# Finding the strain along [010] under uniaxial stress at which GaPO4 (C222_1) reaches a wanted transverse strain

For GaPO4 (C222_1), we ask which strain along [010] under uniaxial stress gives a transverse strain of -0.18 %, with a tolerance of 0.04 %, and answer it with SevenNet-0 runs in SevenNet. Runs can be performed at -1.6, -0.8, +0.8 and +1.6 %, but not at any intermediate setting.

We start at -1.6 %, which gives 0.40 %. Because a crystal that is stretched in one direction usually shrinks across it, a value that is too high points toward -0.8 %. That run gives 0.21 %. The last two runs suggest, on a straight line, a setting of about +0.84 %. We use +0.8 % and get -0.19 %. This matches the target of -0.18 % within the tolerance, so the search ends.